Which of these 8 crystals of space group P-3m1 reaches a density of 2.311 g/cm³ (within 0.100 g/cm³)? We check one candidate after another with PBEsol calculations in VASP. The mean atomic mass is already known for every candidate, as listed below.

```
candidate	mean atomic mass (u)
Co2Si	48.65
In2Se3	93.31
Ge	72.63
CaCu2S2	46.26
KBr	59.50
CaH2O2	14.82
RbK2Cl3	45.00
K2AuH3	46.37
```

The choice is guided by a trend seen in earlier results for crystals of space group P-3m1: the ones with a higher mean atomic mass mostly have a higher density.

The first candidate is CaCu2S2, and its density comes out as 4.630 g/cm³. The result is above the target, so we move to a lower mean atomic mass and try CaH2O2, at 14.82 u. It gives 2.371 g/cm³. This is close enough to the target of 2.311 g/cm³, so the search ends with this crystal after two runs.